Selection from crystals of space group Cmmm by mean nearest-neighbour distance

Among 14 crystals of space group Cmmm, a crystal with a mean nearest-neighbour distance of 1.836 Å within 0.020 Å is sought. The candidates are calculated one after another with MACE-MPA-0 in MACE.

The following table gives the mean atomic mass of every candidate, which is known in advance.

| candidate | mean atomic mass (u) |
|---|---|
| HfTiS2O2 | 54 |
| La4CuPtO8 | 67 |
| ZrTiNi4Si4 | 49 |
| NbSeO | 63 |
| Fe4Co3Pd | 63 |
| ZrV3N4 | 38 |
| Al8CoCuRh2 | 45 |
| HfRu2Pb3O9 | 76 |
| MgAs2O6 | 30 |
| Ba2YNi4O8 | 48 |
| TaW5 | 183 |
| La3TiAl2O9 | 44 |
| TaCr | 116 |
| ZrHf2VO8 | 52 |

The choice of candidates was guided by earlier results for crystals of space group Cmmm, according to which those with a higher mean atomic mass mostly show a larger mean nearest-neighbour distance.

The first crystal examined is NbSeO, and its mean nearest-neighbour distance is 2.234 Å.

To lower the result, a crystal with a lower mean atomic mass is selected: MgAs2O6 (30 u). Its calculation yields 1.836 Å.

This crystal meets the target within the tolerance and is thus the one being looked for.